On the choice of pressure that gives Si3N4 (P6_3/m) a desired minimum direct gap

We ask what pressure brings the minimum direct gap of Si3N4 (P6_3/m) to 4.56 eV, allowing a deviation of 0.01 eV. The answer is sought through calculations with PBEsol in Quantum ESPRESSO 7.5. Runs are possible at no settings other than 0, 5, 10 and 15 GPa, so the question can be answered only to within the spacing of this set.

The search opens with a run at 0 GPa, which gives 4.38 eV. The search began at an end of the available settings, where the result proved too low. With every remaining option on the opposite side, the natural next step was 5 GPa, and it produced 4.45 eV. The last two runs, joined by a straight line, suggest that the target is reached at about 12.9 GPa. We therefore take 15 GPa, the nearest setting, and obtain 4.56 eV. The run at 15 GPa gives 4.56 eV, which lies within the tolerance, so 15 GPa is the answer.